### Finding the strain along [0001] under uniaxial stress that gives ScInN2 (P-3m1) a chosen minimum optical phonon frequency

Our task is to find the strain along [0001] under uniaxial stress for which the minimum optical phonon frequency of ScInN2 (P-3m1) comes to 70.2 cm⁻¹, allowing a deviation of 0.6 cm⁻¹. The calculations are done with PBE in VASP 6.6.1. The available settings are -2.4, -1.2, 0, +1.2 and +2.4 %. Any answer therefore has to be one of these values.

We begin at -1.2 % and obtain 75.9 cm⁻¹. This is too high, and a single run does not tell us which way to go. So we make a second run, at -2.4 %, which gives 78.2 cm⁻¹.

The change went in the wrong direction, so the next run is at 0 %, on the opposite side, giving 73.2 cm⁻¹. From a linear estimate based on the last two runs, about +1.4 % should reach the target. The closest setting available is +1.2 %, giving 70.4 cm⁻¹. The value is within the tolerance, which completes the search after four runs.

All runs mentioned so far appear below, listed in the order they were made.

| strain (%) | min. optical phonon at Γ (cm⁻¹) |
|---|---|
| -1.2 | 75.9 |
| -2.4 | 78.2 |
| 0 | 73.2 |
| 1.2 | 70.4 |